At what pressure does the density of WMoSe6 (Pmma) come to 4.975 g/cm³, within 0.020 g/cm³? I answered this with PBE+D3(BJ) calculations in VASP. In practice, runs were possible at the following settings and no others: 0, 0.5, 1 and 2 GPa.

The first run, at 0 GPa, gives 4.876 g/cm³. It is known that pressure raises the density. As the result up to this point was too low, this pointed towards 1 GPa, which gave 5.052 g/cm³. A straight line through the last two runs reaches the target at about 0.56 GPa. The nearest available setting is 0.5 GPa, which gives 4.973 g/cm³. The result is within the tolerance of the target, so the search finished after three runs.